Tuning the lattice parameter a of In2TeS (Ama2) by pressure

The aim is to find the pressure that brings the lattice parameter a of In2TeS (Ama2) to 6.6341 Å, to within 0.0070 Å. Calculations use LDA in VASP 6.6.1. We can run at 0, 2, 4 and 6 GPa only.

At 0 GPa, the first result is 6.7071 Å.

Next comes 2 GPa, chosen because pressure usually shortens the lattice parameters and the value so far is too high. This run gives 6.6367 Å. The target of 6.6341 Å is thus met within the tolerance after two runs.